**Crystals of space group R-3 that contain oxygen: locating a target refractive index**

This entry seeks, among 11 crystals of space group R-3 that contain oxygen, one with a refractive index of 1.85, within 0.02. The refractive index is calculated for one candidate at a time with PBE in VASP.

From earlier calculations, the band gap of every candidate is already known:

```
candidate,band gap (eV)
CaTiO3,3.6
ScAlO3,4.4
K2SnH6O6,3.6
CaLa2TiO6,3.2
Li8ZrO6,4.9
WTeO6,1.6
Li2TaPO6,3.5
MgTiO3,3.6
Li6MoO6,2.5
LiAsO3,3.4
TaSn2BiO6,2.0
```

Earlier results for crystals of space group R-3 that contain oxygen show that those with a larger band gap mostly have a lower refractive index. This guides the choice among the candidates.

The first candidate is CaLa2TiO6, with a refractive index of 2.26. Too high a value calls for a larger band gap. The candidate Li8ZrO6, with 4.9 eV, is calculated next and gives 1.85. The search ends here, since this crystal meets the target of 1.85.